# Finding a crystal with a chosen elastic constant C11 among crystals of three elements

Here we search 12 crystals of three elements for an elastic constant C11 of 271.06 GPa within 10.00 GPa. We run MACE-MPA-0+D3(BJ) calculations in MACE, one candidate after the other.

The table below lists the volume per atom of each candidate, taken from earlier calculations.

```json
[
  {"candidate": "Zr3Si3N8 (R3)", "volume per atom (Å³)": 11.6},
  {"candidate": "YGaO3 (R32)", "volume per atom (Å³)": 12.3},
  {"candidate": "ZnSnO2 (P4mm)", "volume per atom (Å³)": 16.5},
  {"candidate": "Sn4SeS7 (R3m)", "volume per atom (Å³)": 23.1},
  {"candidate": "Al4AsP3 (P-43m)", "volume per atom (Å³)": 20.7},
  {"candidate": "WSeS (P6_3mc)", "volume per atom (Å³)": 19.5},
  {"candidate": "NaLaTe2 (R-3m)", "volume per atom (Å³)": 33.0},
  {"candidate": "In5Sb2As3 (R3m)", "volume per atom (Å³)": 31.1},
  {"candidate": "GaIn5N6 (P3m1)", "volume per atom (Å³)": 15.1},
  {"candidate": "SrTiO3 (cubic perovskite)", "volume per atom (Å³)": 12.0},
  {"candidate": "ScAlO3 (P6_3/mmc)", "volume per atom (Å³)": 10.4},
  {"candidate": "AlGa2As3 (P3m1)", "volume per atom (Å³)": 22.8}
]
```

Earlier results for crystals of three elements suggest a trend: a larger volume per atom usually comes with a lower elastic constant C11. The choice of candidates follows this trend.

We start with NaLaTe2. Its elastic constant C11 is 60.63 GPa.

That is too low, so we turn to a crystal with a smaller volume per atom: ZnSnO2, with 16.5 Å³. It gives 101.24 GPa.

The result is below the target, so the next candidate should have a smaller volume per atom. We take ScAlO3, whose volume per atom is 10.4 Å³, and get 325.76 GPa.

Fitting a straight line through the last two points, we aim for a volume per atom of about 11.9 Å³. That leads us to SrTiO3 (12.0 Å³), which gives 332.53 GPa.

The result for SrTiO3 moved away from the target, against the rule of thumb. So volume per atom is not all that counts, and we carry on with the search. To bring the result down, we pick a crystal with a larger volume per atom, namely GaIn5N6 at 15.1 Å³. The calculation gives 199.06 GPa.

From the last two results, a straight line suggests a volume per atom of roughly 13.4 Å³. Among the candidates still open, YGaO3 is closest with 12.3 Å³. It gives 270.24 GPa.

YGaO3 meets the target with 270.24 GPa, after six runs.